We want to find, among 11 films that contain magnesium, one with a surface energy of 0.580 J/m² (within 0.040 J/m²). Each candidate is calculated in turn using PET-OMAD-S in UPET 0.3.1.

Here is the mean nearest-neighbour distance for each candidate, taken from earlier calculations:

| candidate | crystal structure | film | mean nearest-neighbour distance (Å) |
|---|---|---|---|
| Mg2C(110) | antifluorite | 3.8 Å | 2.2120 |
| BaMg2P2(11-20) | P-3m1 | 6.6 Å | 2.6740 |
| Mg3PN(100) | Pnma | 5.9 Å | 2.1226 |
| CaMgC4(010) | Cm | 7.4 Å | 1.6039 |
| MgCdHgTe3(010) | Imm2 | 9.2 Å | 2.7605 |
| MgSnSeS(11-20) | R3m | 5.9 Å | 2.5567 |
| MgZnSe2(11-20) | P3m1 | 10.2 Å | 2.4419 |
| MgHg4Te5(100) | I-4m2 | 9.2 Å | 2.7628 |
| MgAgN(010) | Pnma | 7.1 Å | 2.1619 |
| MgZnO2(010) | Cmmm | 7.9 Å | 1.9027 |
| MgHgS2(110) | P4/mmm | 16.3 Å | 2.6154 |

To choose the next candidate, it helps that for films that contain magnesium a larger mean nearest-neighbour distance has mostly gone with a lower surface energy in earlier results.

The first candidate is MgZnO2(010), with a surface energy of 3.256 J/m². Too high, so the next choice is MgHg4Te5(100), whose mean nearest-neighbour distance is larger at 2.7628 Å. The result is 0.184 J/m². A linear estimate based on the last two results points to a mean nearest-neighbour distance of around 2.6519 Å. I took BaMg2P2(11-20), whose mean nearest-neighbour distance of 2.6740 Å is closest, and got 0.802 J/m². The value is above the target. A crystal with a larger mean nearest-neighbour distance is needed, so I took MgCdHgTe3(010) (mean nearest-neighbour distance of 2.7605 Å), and it gives 0.242 J/m². To sum up the four runs: the results and the search rule point to a mean nearest-neighbour distance somewhere between 2.6740 Å and 2.7605 Å for the crystal we want. Looking through the candidates not yet tried, none has a mean nearest-neighbour distance in that interval. The best result so far remains 0.802 J/m², for BaMg2P2(11-20).